This search looks for the biaxial strain in the (001) plane that brings the density of HfTiO4 (P2_12_12) to 7.22 g/cm³, with a tolerance of 0.01 g/cm³, using PBE calculations run in VASP. We were able to run the calculations at -3, -2, -1 and 0 %, and at no other settings.

We begin at 0 %, which yields 7.02 g/cm³.

With the value too low, the choice of the next setting follows from the fact that stretching a crystal usually lowers its density. Accordingly, −1 % is tried next, and it yields 7.09 g/cm³.

A straight line through the last two runs reaches the target at about −2.9 %. The nearest available setting is −3 %, which gives 7.22 g/cm³.

This is within the tolerance, and the search ends with three runs in total.

All runs discussed so far are summarized in the following table, listed in the sequence in which they were carried out.

<table>
<tr><th>strain (%)</th><th>density (g/cm³)</th></tr>
<tr><td>0</td><td>7.02</td></tr>
<tr><td>−1</td><td>7.09</td></tr>
<tr><td>−3</td><td>7.22</td></tr>
</table>